This section describes a search: at which share of P replaced by Si does the lattice parameter c of PdP2 (C2/c) come to 5.8768 Å, within 0.0020 Å? The calculations were done with PBEsol, using Quantum ESPRESSO 7.5. Keep in mind that calculations can be run only at 0, 4.17, 6.25 and 12.5 %, so the answer has to be one of these settings.

At 6.25 %, the first calculation gives 5.8813 Å. The result lies above the target, but a single run says nothing about the direction. A second run at 12.5 % gives 5.9135 Å.

The last step went the wrong way, so we try 0 %, on the other side. It gives 5.8601 Å. From the last two runs, a linear estimate gives about 3.9 %. At 4.17 %, the nearest available setting, the result is 5.8762 Å. That is close enough to the target of 5.8768 Å, and the search stops after four runs.